The Fermi velocity of elemental crystals and a search for a set value

Which of 10 elemental crystals has a Fermi velocity of 13.245 ×10⁵ m/s, within 0.400 ×10⁵ m/s? The Fermi velocity is calculated with PBE+D3(BJ) in CP2K 2026.2, one candidate at a time. The mean nearest-neighbour distance of every candidate is already known from earlier calculations. The table lists these values.

| candidate | mean nearest-neighbour distance (Å) |
|---|---|
| Bi (Pm-3m) | 3.2475 |
| Mg (hcp) | 3.1399 |
| Sn (Pm-3m) | 3.0726 |
| Cs (bcc) | 5.3253 |
| Ge (I4_1/amd) | 2.6720 |
| Na (bcc) | 3.5625 |
| Ca (fcc) | 3.8824 |
| Au (hcp) | 2.8865 |
| Sb (Pm-3m) | 3.0831 |
| Cs (hcp) | 5.4727 |

Guide for the search: in earlier results for elemental crystals, a larger mean nearest-neighbour distance mostly came with a lower Fermi velocity.

The first candidate is Na, with a Fermi velocity of 11.026 ×10⁵ m/s.

The result is too low. With a smaller mean nearest-neighbour distance of 3.0726 Å, Sn is next and gives 13.451 ×10⁵ m/s.

The match is within the tolerance, so the search over crystals is complete.